This page tracks a search for the biaxial strain in the (001) plane that brings the volume per atom of Hf2Au (I4/mmm) to 20.56 Å³ within 0.02 Å³, with each run done in the unnamed code at the r2SCAN level. Only the settings 0, +0.8, +1.6 and +2.4 % are available for runs, so the search is limited to these.

At +0.8 %, the first calculation yields 20.41 Å³. Our current value is too low. Physics points the way here: stretching a crystal usually gives it more volume. Following that, we moved to +1.6 % and obtained 20.52 Å³.

The last step went the right way but not far enough, so the next run goes further, to +2.4 %. It gives 20.62 Å³. No available setting gives a result within the tolerance. The target, 20.56 Å³, falls between what +1.6 % and +2.4 % produce, and these two are neighbours in the range. Of them, +1.6 % comes closest at 20.52 Å³. Interpolating linearly between the two results puts the target at roughly +1.92 %.